The pressure at which the lattice parameter c of TaVO5 (I4mm) reaches 8.82 Å, within 0.01 Å, was sought by calculations at the rev-vdW-DF2 level with CP2K. No runs can be carried out except at 0, 2, 4 and 6 GPa.

The starting point was 2 GPa, for which 9.02 Å was found.

A value that is too high has been obtained up to this point. Since pressure usually shortens the lattice parameters, the setting 6 GPa is selected next, and the result is 8.81 Å. This lies within the tolerance, and the search is ended.